### Solving for biaxial strain in the (001) plane at a prescribed volume per atom of Sr2ZrRuO6 (I4/m)

Task: find the biaxial strain in the (001) plane at which Sr2ZrRuO6 (I4/m) has a volume per atom of 14.0 Å³ (tolerance 0.1 Å³). Method: MACE-MPA-0, in MACE. Only the settings 0, +1.5, +3 and +4.5 % are available for calculation.

First run, at 0 %: 13.5 Å³.

The value so far is too low. Since stretching a crystal usually gives it more volume, the next setting is +1.5 %, on the side this indicates. It gives 13.7 Å³.

Right direction, too short. Next run at +3 %: 14.0 Å³.

This is within the tolerance, and the search ends.